# Which biaxial strain in the (010) plane gives FeCoNiPt (Pmmm) the wanted strain normal to the plane

For FeCoNiPt (Pmmm), we vary the biaxial strain in the (010) plane and calculate the strain normal to the plane with optB88-vdW in SIESTA until it meets 2.08 %, within 0.20 %. For this question, the workflow performs runs at -1.6, -0.8, +0.8 and +1.6 % and at no intermediate setting.

At +0.8 %, the first calculation yields −1.12 %.

The current result is too low, and a crystal that is stretched in a plane usually gets thinner across it. The next run therefore uses −0.8 % and yields 1.06 %.

From a linear estimate on the last two points, the target lies at about −1.55 %. The run at the nearest setting, −1.6 %, gives 1.97 %.

This value falls within the tolerance, and the search concludes.